At what pressure does the change in volume per atom of Li2O (antifluorite) come to -10.647 % (within 0.500 %)? To find out, we ran PBEsol calculations in GPAW 26.7.0. Runs can only be done at the following settings: 4, 8, 12 and 16 GPa.

At 16 GPa, the first calculation gives -13.521 %. The first run already used the setting at one end of the range, and the result came out too low. That leaves only the settings on one side, so the next run uses 8 GPa, which gives -7.926 %.

The last two runs, joined by a straight line, point to about 11.9 GPa. So we take 12 GPa, the closest available setting, which gives -10.926 %. This is close enough to the target of -10.647 %, which ends the search after three runs.

For reference, this is the full list of runs, oldest first:

| pressure (GPa) | change in volume (%) |
|---|---|
| 16 | -13.521 |
| 8 | -7.926 |
| 12 | -10.926 |